The goal is a strain normal to the plane of 0.924 % for PdIr (R-3m), within 0.200 %. We vary the biaxial strain in the (0001) plane and calculate with PBEsol in VASP. Calculations are available only at -2.4, -1.2, +1.2 and +2.4 %.

At +1.2 %, the result is -0.809 %. The current result is too low. It is known that a crystal that is stretched in a plane usually gets thinner across it. The search therefore moves to -1.2 %, which gives 0.846 %. It matches the target of 0.924 % within the tolerance. No further runs are needed.